## A target formation energy among crystals that contain zinc

Using PBEsol in Quantum ESPRESSO, I calculate the formation energy of one candidate at a time until one of 10 crystals that contain zinc reaches −2.144 eV/atom, within 0.080 eV/atom. From earlier calculations I already know the volume per atom of each candidate:

| candidate | structure | volume per atom (Å³) |
|---|---|---|
| Sc2ZnSi | P4/mmm | 17.476 |
| Zn3CoF8 | C2/m | 11.536 |
| CaZn2N2 | P-3m1 | 12.061 |
| LaZnNi | P-62m | 18.943 |
| ZnSiP2 | P-4m2 | 18.671 |
| Mg3ZnO4 | P-43m | 11.877 |
| MgZn2CdSi2O8 | C2 | 11.945 |
| Zn2PHS5 | P-1 | 19.596 |
| Zn2HgTe3 | P3m1 | 30.103 |
| SrZnO2 | R-3m | 18.424 |

Among crystals that contain zinc, a larger volume per atom mostly goes with a higher formation energy, as earlier results show. This tells me which candidate to try.

The first candidate is Sc2ZnSi. Its formation energy comes out as −0.508 eV/atom.

Since the value is too high, I choose a crystal with a smaller volume per atom, namely Zn3CoF8 at 11.536 Å³. Its result is −2.126 eV/atom.

That matches the target of −2.144 eV/atom, and I stop after two runs.